### Finding the biaxial strain in the (001) plane that gives YSc2InN4 (Pmm2) a chosen in-plane stress

The question here is at which biaxial strain in the (001) plane the in-plane stress of YSc2InN4 (Pmm2) reaches 7.431 GPa, within 0.800 GPa. I answered it with PBEsol calculations in Quantum ESPRESSO 7.5. The calculations can only be done at -2, -1, +1 and +2 %.

The first calculation is at +1 %. The result is 3.971 GPa.

So far the result is too low. Since more stretching needs more tensile stress, the next setting should be +2 %. The run with +2 % gives 7.708 GPa.

The result matches 7.431 GPa within the tolerance. So the search stops after two runs.

Interpolation between the runs suggests that 7.431 GPa is reached exactly at about +1.93 %.